The share of S replaced by Te is sought at which the lattice parameter c of GaCuS2 (I-42d) comes to 10.91 Å (tolerance 0.08 Å). Method: PET-MAD-S 1.6 in UPET. The calculations can be run at 0, 25, 50, 75 and 100 % and at no other setting.

At 75 %: 11.63 Å.
Too high, and one run shows no direction, so a second run follows at 25 %: 10.90 Å.
This lies within the tolerance. Done after two runs.